The volume per atom of K2NaAlF6 (Fm-3m) should come to 13.011 Å³, within 0.020 Å³. The question is which biaxial strain in the (111) plane achieves this, and PBEsol calculations in the unnamed plane-wave code settle it. Runs were possible at a fixed set of values, namely -2.25, -1.5, -0.75 and 0 %.

A first run at -0.75 % returns 13.262 Å³. The result is too high. Basic physics says that stretching a crystal usually gives it more volume. This makes -1.5 % the sensible next setting. It returns 13.141 Å³. A straight line through the last two runs reaches the target at about -2.31 %. The nearest available setting is -2.25 %, which gives 13.022 Å³. That counts as a match for 13.011 Å³. The search stops after three runs.

The runs are gathered in the table that follows. Their order matches the order in which they were made.

| strain (%) | volume per atom (Å³) |
|---|---|
| -0.75 | 13.262 |
| -1.5 | 13.141 |
| -2.25 | 13.022 |